Screening crystals that contain tin for a chosen value of the maximum zone-centre phonon frequency without LO shift

The question here is which of 13 crystals that contain tin has a maximum zone-centre phonon frequency without LO shift of 1051.92 cm⁻¹, within 40.00 cm⁻¹. The maximum zone-centre phonon frequency without LO shift is calculated for one candidate at a time with r2SCAN in the unnamed code.

For each candidate, the mean nearest-neighbour distance is already known from earlier calculations and is given in the following table.

| candidate | mean nearest-neighbour distance (Å) |
|---|---|
| BaSn3 (Cu3Au type) | 3.5132 |
| CdSnAsP (I2_12_12_1) | 2.5681 |
| CuAuSn2 (P-6m2) | 2.6518 |
| Si2GeSnO8 (C2) | 1.6583 |
| MgCu2SnSe4 (I-42m) | 2.4612 |
| Fe2RuSn (F-43m) | 2.6475 |
| SnPb3O4 (I4mm) | 2.2429 |
| Sn7C (P-43m) | 2.5064 |
| Sc2SiSnO7 (Cm) | 1.8162 |
| Hg2SnS3 (P-3m1) | 2.7772 |
| CdAu2SnTe4 (I-42m) | 2.7594 |
| MgAg2SnSe4 (I-42m) | 2.5869 |
| Si3Ge2SnN8 (Pm) | 1.7772 |

The choice of the next candidate draws on earlier results for crystals that contain tin: there, a larger mean nearest-neighbour distance mostly accompanies a lower maximum zone-centre phonon frequency without LO shift. For Si2GeSnO8, the first candidate, the maximum zone-centre phonon frequency without LO shift comes out as 1100.70 cm⁻¹. To bring the value down, the next candidate is Si3Ge2SnN8, whose mean nearest-neighbour distance is larger at 1.7772 Å. The result is 1046.71 cm⁻¹. With this result inside the tolerance, the search among crystals ends after two runs.